# Finding a crystal with a given mean nearest-neighbour distance among crystals of space group R3m

Here the question is which of 8 crystals of space group R3m reaches a mean nearest-neighbour distance of 2.7941 Å, give or take 0.0100 Å. The mean nearest-neighbour distance is computed for one candidate at a time, with LDA in CP2K 2026.2.

The table gives the known mean atomic mass of every candidate.

```
candidate    mean atomic mass (u)
Sn4TeSeS6                   72.81
GeSnTeSe                    99.48
Al2Ga5Sb4P3                 70.18
NaGaTeSe                    74.82
Al4TeSe2S                   53.19
BiPTe2S                    105.44
In2TeSeS                    93.65
ZrSi4Ge2C3                  38.49
```

The choice is guided by earlier results for crystals of space group R3m, in which a higher mean atomic mass mostly goes with a larger mean nearest-neighbour distance.

First, ZrSi4Ge2C3 is calculated, with a result of 2.0825 Å. Because the last result is too low, the next choice is BiPTe2S, a crystal with a higher mean atomic mass (105.44 u). It gives 2.7953 Å. That is within the tolerance, so the search ends with this crystal.